Question: at which biaxial strain in the (001) plane does the density of VWMo2Te8 (Pm) reach 8.392 g/cm³, within 0.020 g/cm³? I answer it with PBE+D3(BJ) calculations in VASP. My calculations are restricted to -1.2, 0, +1.2 and +2.4 %, so the answer has to come from those runs.

I start at -1.2 %, which gives 8.507 g/cm³.
The value so far is too high. Since stretching a crystal usually lowers its density, I moved to 0 %, which gives 8.391 g/cm³.
This is close enough to 8.392 g/cm³, and the search ends.
For exactly 8.392 g/cm³, interpolation between the runs gives a setting of about -0.01 %.